Which pressure gives LaTaSe4 (Cmc2_1) a volume per atom of 26.380 Å³, to within 0.040 Å³? r2SCAN runs in VASP 6.6.1 settle this. Runs are possible only at the following settings: 0, 0.5, 1 and 1.5 GPa.

A first run at 0 GPa yields 26.677 Å³. So far the value is too high, and pressure lowers the volume per atom. Hence the next run uses 1 GPa. Result: 26.082 Å³. By a straight line through the last two points, the target lies at about 0.50 GPa. 0.5 GPa is nearest and gives 26.370 Å³. That is within the tolerance. The search stops here, after three runs.